Our target is an electronic permittivity of 3.67 for Si3GeO8 (C2/m), within 0.01, and the setting to vary is the biaxial strain in the (100) plane. Each run is a PBEsol calculation in the unnamed code. The calculations can only be run at a fixed set of settings, however: -1, 0, +1 and +2 %.

Starting at 0 %, we obtain 3.70. That is too high, and a single run does not show which way to go, so a second is made at +2 %. It gives 3.78. On a straight line through the last two points, the target falls at about −0.8 %. The closest setting we can use is −1 %, and it yields 3.67. Close enough to the target of 3.67, that result ends the search.